### Shear strain between [001] and [110] and the band gap of MgSe (zinc blende): locating a target value

Find the shear strain between [001] and [110] for which the band gap of MgSe (zinc blende) equals 3.503 eV, within 0.006 eV. The calculations use HSE06 and run in VASP. A calculation is possible at 0, +1.12, +2.25 and +3.38 %, but at no other setting.

At 0 %, the first calculation gives 3.618 eV. Since the first run sits at the end of the range and gives a value that is too high, only one direction is open. We try +2.25 %. This gives 3.544 eV.

A straight line through the last two runs reaches the target at about +3.5 %. The nearest setting available is +3.38 %. It gives 3.502 eV. That is within the tolerance, and no further run is needed.